Screening crystals of space group Pmmn for formation energy

Among 10 crystals of space group Pmmn, the one sought has a formation energy of -1.98 eV/atom, allowing 0.06 eV/atom. Its formation energy is obtained candidate by candidate with PBE in Quantum ESPRESSO. Each candidate's mean nearest-neighbour distance, taken from earlier calculations, is shown in the following table.

| candidate | mean nearest-neighbour distance (Å) |
|---|---|
| CaCu2O3 | 1.94 |
| ScInN2 | 2.26 |
| ScGaN2 | 2.15 |
| RbNa2BO3 | 1.89 |
| InSb | 3.05 |
| CaMgF4 | 2.16 |
| ZrVN2 | 2.15 |
| YScN2 | 2.31 |
| ScAlN2 | 2.09 |
| HfTiGe2 | 2.67 |

Within crystals of space group Pmmn, earlier results link a larger mean nearest-neighbour distance to a higher formation energy in most cases, which guides the choice of candidates. The search opens with InSb, whose formation energy comes out as 0.02 eV/atom. Since the result exceeds the target, YScN2 follows, its mean nearest-neighbour distance being smaller at 2.31 Å. The result is -1.77 eV/atom. Linear estimate: a mean nearest-neighbour distance near 2.22 Å. The closest remaining candidate is ScInN2, at 2.26 Å, with a result of -0.77 eV/atom. With ScInN2, the result moves the wrong way, which shows that mean nearest-neighbour distance alone does not decide the outcome. With the result too high, RbNa2BO3 is chosen for its smaller mean nearest-neighbour distance of 1.89 Å. It returns -1.95 eV/atom. With this result, the crystal sought has been found, and the search stops after four runs.